Finding the right pressure for a target mean nearest-neighbour distance of Hf2Ti2VN5 (I4/mmm)

Using PBEsol in VASP, we search for the pressure that gives Hf2Ti2VN5 (I4/mmm) a mean nearest-neighbour distance of 2.070 Å, within a tolerance of 0.001 Å. Only the settings 0, 4, 8 and 16 GPa can actually be computed here.

At 0 GPa, the first result is 2.074 Å. We are too high at the moment. Recall that pressure usually brings the atoms closer together. Following that, we try 8 GPa next, which gives 2.059 Å. From a linear estimate, the target should lie near 2.1 GPa. The closest setting available is 4 GPa, giving 2.067 Å. There is no setting that meets the target. It lies between the results for 0 GPa and 4 GPa, and neither is close enough. We keep 4 GPa as the closest, with 2.067 Å, and note that a linear interpolation gives about 2.3 GPa for 2.070 Å.